Using VASP with r2SCAN+rVV10, we change the number of layers for WS2 (R3m) until its band gap lies within 0.05 eV of 2.04 eV. Relaxation of the structures had been done earlier, with PBE+D3(BJ). Calculations are limited to the settings 1, 2, 3 and 4 layers.

We start at 4 layers and obtain 1.13 eV.
Since the first run, at an extreme setting, came out too low, the search can only move in one direction. 2 layers is next and yields 1.49 eV.
The target is still not reached after a step in the right direction, so the next run is at 1 layer: 2.06 eV.
The result is close enough to 2.04 eV, and the search ends here.

Table of the runs described above, in the order made:

| layers | band gap (eV) |
|---|---|
| 4 | 1.13 |
| 2 | 1.49 |
| 1 | 2.06 |